The task is to find, among 12 crystals that contain caesium, one with an electronic permittivity of 2.348 within 0.040. Candidates are calculated one after another using LDA in Quantum ESPRESSO 7.5. Each crystal structure was first relaxed with PBEsol, and the calculations were then performed on the relaxed structures.

From previous calculations we already know the minimum direct gap of each candidate. These values are collected in the following table.

| candidate | minimum direct gap (eV) |
|---|---|
| Cs3BrCl2 (P-6m2) | 4.181 |
| Cs2TeCl6 (Fm-3m) | 2.733 |
| Cs2PtCl6 (Fm-3m) | 1.871 |
| CsN3 (P4/mmm) | 3.768 |
| CsKHCl (P4mm) | 2.996 |
| Cs3AlF6 (Fm-3m) | 6.313 |
| Cs2NaLaCl6 (Fm-3m) | 4.984 |
| Cs2SiF6 (Fm-3m) | 7.019 |
| CsAlO2 (Fd-3m) | 4.360 |
| Cs2O (R-3m) | 1.397 |
| CsMgF3 (cubic perovskite) | 6.764 |
| CsH (rock salt) | 1.881 |

Earlier results for crystals that contain caesium show that those with a larger minimum direct gap mostly have a lower electronic permittivity, and we use this to guide the choice. First, Cs2NaLaCl6 is calculated, giving an electronic permittivity of 2.834. Too high. A larger minimum direct gap should help, so Cs3AlF6 is next, with a minimum direct gap of 6.313 eV. It gives 2.339. As this falls within the tolerance, the search ends with this crystal, after two runs in total.